In this exercise, we look for the biaxial strain in the (001) plane at which Si3GeO8 (Cmmm) has a density of 4.676 g/cm³, to within 0.005 g/cm³. The calculations use MACE-MPA-0 in MACE 0.3.16. Keep in mind that runs exist for -0.5, 0, +0.5 and +1 % only.

We start at 0 % and get 4.645 g/cm³. The current value is too low. We know that stretching a crystal usually lowers its density. That points to −0.5 % as the next setting, and it gives 4.678 g/cm³.

That meets the target of 4.676 g/cm³ within the tolerance, and the search ends. By interpolation, the setting for exactly 4.676 g/cm³ is about −0.470 %.